**Finding the strain along [0001] under uniaxial stress at which NaYbS2 (R-3m) reaches a target volume per atom**

The aim is to find the strain along [0001] under uniaxial stress at which NaYbS2 (R-3m) has a volume per atom of 21.39 Å³, to within 0.03 Å³. I use PBEsol in VASP. The settings I can compute are limited to -2, -1, 0, +1 and +2 %.

Starting at −2 %, I get 20.99 Å³. My current result is too low, and stretching a crystal usually gives it more volume. I therefore chose −1 % and obtained 21.13 Å³. Drawing a straight line through the last two results puts the target near +0.9 %. At +1 %, the nearest setting, I obtain 21.40 Å³. This result lies within the tolerance of the target, and I stop after three runs.